We looked for the pressure that brings the minimum direct gap of AlGaIn2O6 (R3) to 2.452 eV (tolerance 0.010 eV), calculating with PBEsol in VASP. The settings open to us are limited to 0, 2, 4, 6 and 8 GPa.

We started at 0 GPa, which gives 2.265 eV. The opening run used the end setting and fell short. Only one side of the range is left to try, so the next run uses 4 GPa, giving 2.418 eV. The change was in the right direction but too small, so the next run is at 8 GPa, giving 2.559 eV. The target is enclosed by 4 GPa and 8 GPa. A run at 6 GPa, between them, yields 2.490 eV. 2.452 eV falls between the results for 4 GPa and 6 GPa, two adjacent settings, but neither result is within the tolerance, so no setting qualifies. The best is 4 GPa, with 2.418 eV. A straight line between them meets the target at roughly 4.9 GPa.